Which crystal, of 10 crystals that contain selenium, reaches a minimum direct gap of 0.87 eV, within 0.10 eV? Candidates are calculated singly with PBEsol in the unnamed plane-wave code. Known values of the formation energy, from earlier calculations:

```
candidate	formation energy (eV/atom)
In2Se3 (P6_1)	-0.4934
CdPb6Se7 (R-3m)	-0.5277
Li2H6SeSO10 (P1)	-1.2989
Pb4Te3Se (R3m)	-0.3957
Na4SeSO8 (F222)	-1.6442
Ca6SeS5 (P-62m)	-2.1013
AlAuSeS (I2_12_12_1)	-0.5178
BaSe3 (P4/mbm)	-1.0507
BeCd5Se3S3 (P3m1)	-0.6045
Zn3Cd2SeS4 (R3m)	-0.6975
```

The choice is guided by earlier results for crystals that contain selenium: where the formation energy is higher, the minimum direct gap is mostly smaller. First: Li2H6SeSO10. Result: 4.08 eV. The last result is too high. A higher formation energy points to In2Se3 (-0.4934 eV/atom), which gives 1.00 eV. Above the target. Pb4Te3Se has a higher formation energy, -0.3957 eV/atom, and gives 0.29 eV. After three runs, no match has been found. The results and the guiding rule place the formation energy of the wanted crystal between -0.4934 eV/atom and -0.3957 eV/atom, but no untried candidate lies in that interval. The nearest value came from In2Se3: 1.00 eV.